### Selection among crystals that contain iodine by formation energy

A crystal with a formation energy of -0.81 eV/atom within 0.06 eV/atom is sought among 10 crystals that contain iodine. The calculations, performed one candidate at a time, employ rev-vdW-DF2 in CP2K 2026.2.

Previously calculated values of the mean nearest-neighbour distance are available for all candidates and are reported in the table that follows.

| candidate | mean nearest-neighbour distance (Å) |
|---|---|
| SrCaAsI (Pmm2) | 2.944 |
| Bi4Se4I3Br (Pm) | 2.938 |
| WMoAs2I2 (P-6m2) | 2.714 |
| Bi2Se2IBr (Pmn2_1) | 2.923 |
| Au2ICl (P4mm) | 2.846 |
| WMoBi2I2 (P-6m2) | 2.897 |
| ScI3 (P-31m) | 2.890 |
| BaPbAsI (Pmm2) | 3.063 |
| PbI2 (P3m1) | 3.297 |
| Hg2ICl (I4mm) | 2.615 |

As earlier results for crystals that contain iodine show, candidates whose mean nearest-neighbour distance is larger usually have a formation energy that is lower. The search is steered by this trend. We begin with Hg2ICl, for which the formation energy comes out as -0.53 eV/atom. The value lies above the target. The next candidate, WMoAs2I2, has a larger mean nearest-neighbour distance of 2.714 Å and gives 0.27 eV/atom. The result for WMoAs2I2 moved away from the target, contrary to the rule of thumb, indicating that the mean nearest-neighbour distance is not the only factor. The search continues. With the result too high, BaPbAsI is selected for its larger mean nearest-neighbour distance (3.063 Å). Its calculated value is -0.78 eV/atom. Accordingly, this is the crystal in question, and the search ends here.